# Pressure as a control on the lattice parameter a of AlGaInP3 (Cm)

Calculations with MACE-MPA-0 in MACE are used to determine the pressure at which AlGaInP3 (Cm) has a lattice parameter a of 13.15 Å, to within 0.01 Å. Calculations are available only at the following settings: 0, 1, 2 and 4 GPa.

The search opens with a run at 0 GPa, which gives 13.25 Å. The current value is too high, and the physics offers a clear guide here: pressure usually shortens the lattice parameters. Following this, the search turns to 1 GPa, where the value is 13.20 Å.

Fitting a straight line to the last two results gives an estimate of about 2.0 GPa. The nearest available choice is 2 GPa, where the calculation returns 13.15 Å. That result is close enough to the target, so no further runs are needed. In total the search took three runs.